A crystal with a Debye temperature of 169 K, within 20 K, was searched for among 17 crystals of space group Pm. To this end, the Debye temperature was computed with MACE, using MACE-MPA-0, for one candidate at a time. The following table lists the candidates together with their mean nearest-neighbour distance, taken from earlier calculations.

```
candidate    mean nearest-neighbour distance (Å)
IrRu2MoO8                                  1.985
CoIr3Si4                                   2.371
HfV2NiSi4                                  2.391
FeCo2NiB4                                  1.959
TaNbC2                                     2.174
Bi2SbAs5Te6                                2.836
Ni3PtSi3Ge                                 2.342
V5Ni4Pt4Ge3                                2.502
CuAg2Sn                                    2.840
HfSi5N8                                    1.755
CoPtSi                                     2.311
Ni5PtSi4Ge2                                2.369
HfPt7Si8                                   2.449
MgZnCd2O4                                  2.048
MgZnCd2SO3                                 2.112
Ti2Mo2CN                                   2.088
Zr2TiMoSi4                                 2.524
```

The choice of the next candidate was based on earlier results for crystals of space group Pm, according to which a larger mean nearest-neighbour distance is mostly accompanied by a lower Debye temperature.

1. For Ni3PtSi3Ge, the first candidate, the Debye temperature was calculated as 404 K.
2. The value being above the target, the next candidate was CuAg2Sn, which has a larger mean nearest-neighbour distance (2.840 Å). It gave 182 K.

Agreement within the tolerance was thereby obtained, and the search among the crystals was ended after two runs.